We seek the strain along [001] under uniaxial stress that brings the transverse strain of Zr2HfNbO8 (Pmm2) to −0.226 %. The tolerance is 0.020 %. Calculations use MACE-MPA-0 in MACE. Calculations are available only at -1.6, -0.8, +0.8 and +1.6 %.

The first run, at +0.8 %, gives −0.118 %. The current result is too high. It is known that a crystal that is stretched in one direction usually shrinks across it. The search therefore moves to +1.6 %, which gives −0.233 %. This is within the tolerance of the target, so the search stops.